Which of the crystals that contain cobalt has the wanted formation energy

There are 14 crystals that contain cobalt to choose from. We want one whose formation energy is −0.32 eV/atom, within 0.05 eV/atom, and we calculate one candidate at a time with r2SCAN in VASP. Before we begin, it helps to see what is known. Earlier calculations give the following mean nearest-neighbour distances for the candidates.

\begin{tabular}{lrr}
\hline
candidate & structure & mean nearest-neighbour distance (Å) \\
\hline
CoNi3Si2 & Pmc2\_1 & 2.29 \\
CoCuAgIr & P3m1 & 2.61 \\
CoW2Si3Ge3 & I4mm & 2.50 \\
Co7W & Fm-3m & 2.51 \\
CoCu8 & I4/mmm & 2.53 \\
Na2Co4CuAgO8 & P-1 & 2.01 \\
CoNiPdPt & P2/m & 2.60 \\
CoNi2O4 & spinel & 1.92 \\
CoNi3 & I4/mmm & 2.45 \\
CoNi5PdIrSi8 & Pm & 2.28 \\
Mn2AlCo & F-43m & 2.56 \\
CoS2 & Pa-3 & 2.17 \\
CoNiPt2Si2 & R3m & 2.32 \\
HfCo6Si2Ge4 & P-6m2 & 2.39 \\
\hline
\end{tabular}

A trend from earlier results guides the choice. Among crystals that contain cobalt, those whose mean nearest-neighbour distance is larger mostly have a formation energy that is higher. We begin with CoCuAgIr. Its formation energy comes out as 0.16 eV/atom. The value is above the target. We therefore choose HfCo6Si2Ge4, which has a smaller mean nearest-neighbour distance of 2.39 Å, and obtain −0.29 eV/atom. That value is near enough to the target, and we stop here with this crystal.